**Determination of the biaxial strain in the (001) plane that sets the density of LaN (rock salt)**

For LaN (rock salt), the biaxial strain in the (001) plane is varied until the density equals 6.85 g/cm³ within 0.01 g/cm³. Each run uses PBEsol in VASP. Runs are possible only at the following settings: 0, +1, +2 and +3 %.

The first run, at 0 %, gives 7.03 g/cm³. With the result too high, the search turns to the side indicated by physics: stretching a crystal usually lowers its density. Accordingly, +2 % is run next and returns 6.85 g/cm³. The value is within the tolerance. The search ends.